**Matching a target effective electron mass within a set of crystals that contain yttrium**

Sequential PBEsol calculations in Quantum ESPRESSO 7.5 are used to identify, among 8 crystals that contain yttrium, a crystal with an effective electron mass of 0.54 mₑ within 0.02 mₑ.

For each candidate, the band gap is available from earlier calculations and is given in the table below.

```
candidate  structure  band gap (eV)
YGaInN3         Imm2            0.7
YSc4InN6          Pm            0.5
KY2AgO4         C2/m            2.0
YAlN2       I4_1/amd            1.1
YScO3       P6_3/mmc            3.2
YInN2             Cm            1.2
YAlO3         I4/mcm            3.6
NaYF4           R-3m            6.8
```

Among crystals that contain yttrium, previous calculations indicate that those with a larger band gap mostly have a larger effective electron mass, which is used to select the next candidate.

Starting with YSc4InN6, the effective electron mass is 0.25 mₑ. The last value lies below the target. Moving to a larger band gap, YScO3 (3.2 eV) is calculated, and 0.90 mₑ is obtained. The last two points, taken as linear, give a band gap of about 1.7 eV for the target. The nearest remaining candidate, KY2AgO4 with 2.0 eV, gives 0.44 mₑ. The search concludes with a negative result. From the values obtained and the guiding rule, the band gap of the sought crystal is bounded by 2.0 eV and 3.2 eV. No untried candidate falls between these bounds. The closest result, 0.44 mₑ, was obtained for KY2AgO4, after three runs in total.